# Searching over the shear strain between [001] and [110] for a chosen mean nearest-neighbour distance of MgCu (CsCl type)

Which shear strain between [001] and [110] brings the mean nearest-neighbour distance of MgCu (CsCl type) to 2.702 Å, give or take 0.001 Å? The calculations below, done with PET-OMat-S in UPET, settle it. Runs were only possible at 0, +0.75, +1.5 and +2.25 %, so the answer is limited to those points.

At +0.75 %, the first calculation comes out at 2.712 Å.

Since the value is too high and a single point gives no direction, I tried +1.5 % next, which gives 2.702 Å.

With that, the target is met within tolerance and no further runs are needed.